# Screening crystals that contain titanium for a given formation energy

Among 13 crystals that contain titanium, which one comes to a formation energy of -0.665 eV/atom, within 0.100 eV/atom? To find out, r2SCAN calculations are run in the unnamed code, one crystal at a time.

Here are the volumes per atom of all candidates, taken from earlier calculations.

| candidate | structure | volume per atom (Å³) |
|---|---|---|
| ZrHfTi2Si3Ge | Pm | 16.378 |
| HfTi3Ge2 | I4mm | 16.953 |
| TiGaO3 | cubic perovskite | 11.309 |
| Ti2CuRu | P4mm | 14.390 |
| TiWGe2 | P4mm | 15.521 |
| TiNbMo2Si8 | Pm | 14.078 |
| TiNb2GeC4 | P3m1 | 13.377 |
| YTiO3 | cubic perovskite | 11.496 |
| Ti2NbAl5 | P4/mmm | 15.938 |
| Hf2Ti3NbN6 | Cm | 10.478 |
| TiTaRu2 | P4/mmm | 15.033 |
| BaSrZrTiO6 | I-4 | 13.368 |
| HfTiSiGeO8 | Pm | 9.979 |

In previous results for crystals that contain titanium, the formation energy is mostly higher when the volume per atom is larger. That trend guides which candidate to try.

The first candidate is TiWGe2, with a formation energy of -0.138 eV/atom. Above the target. Next is TiTaRu2, with a volume per atom of 15.033 Å³, which is smaller. The calculation gives -0.611 eV/atom. The result is within the tolerance. This is the crystal we were searching for.